### Which of the crystals of space group R32 has the desired elastic constant C12?

Among 11 crystals of space group R32, the search is for a crystal with an elastic constant C12 of 100.6 GPa, allowing 3.0 GPa. Each candidate's elastic constant C12 is computed in turn with PBE in the unnamed plane-wave code. Previous calculations have established the mean nearest-neighbour distance of all the candidates, which are summarised in the table below.

| candidate | mean nearest-neighbour distance (Å) |
|---|---|
| NaLiTa2O6 | 2.04 |
| ScAlO3 | 1.97 |
| YAlO3 | 2.03 |
| AlInO3 | 1.99 |
| ScGaO3 | 2.01 |
| TaInO3 | 2.11 |
| YTlO3 | 2.25 |
| ScInO3 | 2.11 |
| Sc4Se3O3 | 2.31 |
| YGaO3 | 2.09 |
| AlGaO3 | 1.91 |

For crystals of space group R32, earlier work suggests a general tendency: where the mean nearest-neighbour distance is larger, the elastic constant C12 is mostly lower. The search makes use of this. For YAlO3, the first crystal examined, the result is 145.2 GPa. Since the value is too high, the next candidate should have a larger mean nearest-neighbour distance. YTlO3, with 2.25 Å, gives 113.6 GPa. Too high, then. Moving to a larger mean nearest-neighbour distance leads to Sc4Se3O3 (2.31 Å), for which the calculation returns 90.3 GPa. The search ends without a candidate to propose. Its guiding rule and the values computed so far narrow the mean nearest-neighbour distance of the desired crystal to the range from 2.25 Å to 2.31 Å, and no candidate left untried falls inside it. Of the crystals examined, Sc4Se3O3 came closest, at 90.3 GPa.